The question addressed here is at which share of Ni replaced by Cu the formation energy of LaNi5 (P6/mmm) equals -0.21 eV/atom to within 0.01 eV/atom. Calculations with PET-OMat-S in UPET are used to answer it. The available runs are restricted to the settings 0, 40, 60, 80 and 100 %.

The first run, at 0 %, gives -0.28 eV/atom. Because the initial run was made at the extreme setting and its value was too low, the search could continue in one direction only. At 60 % the value is -0.24 eV/atom. The last change went the right way but fell short, so the next run is made further on, at 80 %. It gives -0.19 eV/atom. No setting meets the tolerance. The target of -0.21 eV/atom lies between the results for the neighbouring settings 60 % and 80 %, but neither is close enough. The nearer of the two is 80 %, with -0.19 eV/atom. Linear interpolation between the two results reaches the target at about 72 %.